At what pressure does the Fermi velocity of V2GeO (Cmmm) reach 3.34 ×10⁵ m/s, within 0.03 ×10⁵ m/s? We answer this with LDA calculations in CP2K 2026.2. All structures used here were relaxed beforehand with PBEsol. Runs are limited to 0, 4, 8, 12 and 16 GPa, and no intermediate settings are available.

At 8 GPa, the starting point, the result is 3.21 ×10⁵ m/s.

The value falls short of the target. Since one run alone does not indicate the direction, we try 16 GPa next and obtain 3.44 ×10⁵ m/s.

The last two results define a straight line that meets the target at about 12.5 GPa. At 12 GPa, the nearest setting available, the value is 3.32 ×10⁵ m/s.

The deviation from the target is now within the tolerance. In all, three runs were made.